Search among 11 crystals of space group P-6m2 for an elastic constant C11 of 247.0 GPa, tolerance 20.0 GPa. Method: MACE-MPA-0 in MACE, one candidate per run.

The candidates and their mean nearest-neighbour distance, as found in earlier calculations, are as follows.

| candidate | mean nearest-neighbour distance (Å) |
|---|---|
| GaInBi2S6 | 2.5625 |
| AgSn3 | 3.1139 |
| Co7Si4 | 2.2948 |
| TaNb3N4 | 2.2115 |
| MgAg6P4 | 2.6778 |
| Cr3Co3Ge2 | 2.4058 |
| W2P3 | 2.3445 |
| Nb5CN4 | 2.2325 |
| Ti2TaN3 | 2.1688 |
| CaPbO2 | 2.4941 |
| TbInAs | 2.9125 |

Guide for the choice: among crystals of space group P-6m2, a larger mean nearest-neighbour distance has mostly come with a lower elastic constant C11 in earlier results.

Run 1 is Nb5CN4. The elastic constant C11 comes out at 579.6 GPa.

Too high, so we look for a larger mean nearest-neighbour distance. MgAg6P4 has 2.6778 Å. It gives 86.8 GPa.

By a straight line through the last two results, the target lies near 2.5330 Å in mean nearest-neighbour distance. GaInBi2S6 is closest at 2.5625 Å. It gives 65.1 GPa.

For GaInBi2S6 the result moved away from the target. The mean nearest-neighbour distance is a rough guide only. We continue. Since that is too low, Co7Si4 is run next for its smaller mean nearest-neighbour distance (2.2948 Å). It gives 355.9 GPa.

The last two results, on a straight line, point to a mean nearest-neighbour distance of about 2.3950 Å. Cr3Co3Ge2 (2.4058 Å) is nearest and gives 258.6 GPa.

This crystal fits the target 247.0 GPa. The search ends here, after five runs.